For BiI3 (P-3), which biaxial strain in the (0001) plane brings the density to 5.21 g/cm³? We accept a result within 0.01 g/cm³. Calculations are done with PBE+D3(BJ), using VASP. The available settings are 0, +1.2, +2.4 and +3.6 %. No other values can be run.

Starting at 0 % gives 5.41 g/cm³. We try +2.4 % next, because the value is too high and stretching a crystal usually lowers its density. The run gives 5.21 g/cm³. That is close enough to 5.21 g/cm³. We stop here.